# Finding a crystal with a given formation energy among crystals of space group P4/mmm

This search runs through 10 crystals of space group P4/mmm, one calculation at a time, until one has a formation energy of -2.2696 eV/atom, within 0.1000 eV/atom. All calculations use PBEsol in the unnamed plane-wave code. Previous calculations have established the mean nearest-neighbour distance of every candidate. These values are collected in the following table.

| candidate | mean nearest-neighbour distance (Å) |
|---|---|
| Cr5Ni4Pt | 2.488 |
| NbCo2Cu | 2.510 |
| TiNbPb2O6 | 2.130 |
| Al5Co4Ru | 2.465 |
| CuAu | 2.676 |
| ZrHfSiC | 2.496 |
| CuIr | 2.626 |
| Al8NiCuMo2 | 2.540 |
| Mg2ScTaO6 | 2.067 |
| Mg5ZnO6 | 2.104 |

Among crystals of space group P4/mmm, a larger mean nearest-neighbour distance has mostly gone together with a higher formation energy in earlier results, and the search makes use of this. We start with Cr5Ni4Pt. Its formation energy is 0.0570 eV/atom. This is too high, so the next candidate should have a smaller mean nearest-neighbour distance: Mg5ZnO6, with 2.104 Å. It gives -2.5359 eV/atom. A linear estimate from the two latest results suggests a mean nearest-neighbour distance of roughly 2.143 Å. Among those not yet tried, TiNbPb2O6 is nearest, with 2.130 Å. Its result is -2.2321 eV/atom. This result is within the tolerance, and so this crystal is the answer to the search.